For MnPd (P4/mmm), at which shear strain between [100] and [001] does the mean nearest-neighbour distance come to 2.7202 Å within 0.0020 Å? This is settled by PBE calculations in Quantum ESPRESSO 7.5. Worth bearing in mind that runs are limited to 0, +1.5, +3 and +4.5 %.

Starting at +1.5 %, the result is 2.7051 Å.

As the value is too low and a single run gives no direction, the next run is at 0 %. It comes out at 2.7197 Å. This meets the target of 2.7202 Å to within the tolerance, and the search ends.